Here the goal is a minimum direct gap of 2.223 eV for ScInN2 (R-3m), within 0.020 eV, and the setting to vary is strain along [1-100] under uniaxial stress. All runs use PBEsol in CP2K. Keep in mind that calculations could only be done for 0, +1.5, +3 and +4.5 %.

I began at 0 % and got 2.444 eV. With the first run at the end of the range already too high, the search could only move one way. Running +3 % gave 2.212 eV. Close enough: the result is within tolerance, and two runs were needed in total. By interpolation between the runs, the setting for exactly 2.223 eV is near +2.86 %.